## Which of the crystals of two elements has the required Young's modulus?

We are given 12 crystals of two elements and wish to find one whose Young's modulus lies within 7.0 GPa of 109.3 GPa. The Young's modulus is computed for a single candidate at a time, with PET-OMAD-S in UPET.

For each candidate the mean nearest-neighbour distance has been calculated before, and the values are listed in the table.

| candidate | structure | mean nearest-neighbour distance (Å) |
|---|---|---|
| YHg | CsCl type | 3.1728 |
| PdGe | Pnma | 2.4862 |
| AlRh | CsCl type | 2.5718 |
| NbAs | I4_1md | 2.6041 |
| ZrB2 | P6/mmm | 2.0574 |
| OsP4 | P2_1/c | 2.2166 |
| Nb3Mo | Fm-3m | 2.7985 |
| MgS | NiAs type | 2.5972 |
| NiMo3 | Cu3Au type | 2.7065 |
| NiCu3 | Cu3Au type | 2.4981 |
| Ta5Mo | Cmmm | 2.7725 |
| In4Se3 | R-3m | 2.8721 |

Previous results for crystals of two elements suggest that a larger mean nearest-neighbour distance generally accompanies a lower Young's modulus. The choice of candidate is guided by this.

1. The search opens with AlRh, which gives 253.3 GPa.
2. To bring the value down, we move to In4Se3, whose mean nearest-neighbour distance of 2.8721 Å is larger. Its result is 46.2 GPa.
3. A straight line through the last two results puts the target at a mean nearest-neighbour distance of about 2.7806 Å. Of the candidates left, Ta5Mo (2.7725 Å) comes nearest, and it gives 121.3 GPa.
4. A linear estimate from the last two results points to a mean nearest-neighbour distance of roughly 2.7884 Å. Among those not yet tried, Nb3Mo lies nearest with 2.7985 Å, and we obtain 102.7 GPa.

So this is the crystal we were seeking, and no further candidates need be examined.